The target is a density of 5.393 g/cm³ for Si2Ge4SnPb (Fmm2), within 0.010 g/cm³, and the setting to find is the biaxial strain in the (001) plane. The runs used GFN1-xTB in tblite. Settings other than -4.5, -3, -1.5 and 0 % cannot be run.

Starting at -4.5 % gives 5.470 g/cm³. The value so far is too high. Since stretching a crystal usually lowers its density, the next run was -3 %, which gave 5.393 g/cm³. That is within the tolerance of the target, so the search ends here.